The question addressed here is at which biaxial strain in its plane the mean nearest-neighbour distance of HfTiSe2S2 (single layer) comes to 2.533 Å, allowing a deviation of 0.001 Å. Calculations with PET-OMat-S, run in UPET, are used to answer it. The settings available for runs are 0, +1.5, +3 and +6 %, and each run uses exactly one of them.

Starting at 0 %, the value obtained is 2.509 Å. The value so far was too low, and since stretching a crystal usually moves its atoms apart, the search moved to +1.5 %, which gave 2.520 Å. According to a linear estimate based on the last two runs, the target is reached at about +3.3 %. The nearest available setting is +3 %, where the result is 2.530 Å. The last step went in the right direction but not far enough, so the next run is made further on, at +6 %, and gives 2.533 Å. This is within the tolerance of the target, so the search ended here after four runs.

Each run mentioned in this section appears in the table below, arranged in the order of execution.

```
strain (%),mean nearest-neighbour distance (Å)
0,2.509
1.5,2.520
3,2.530
6,2.533
```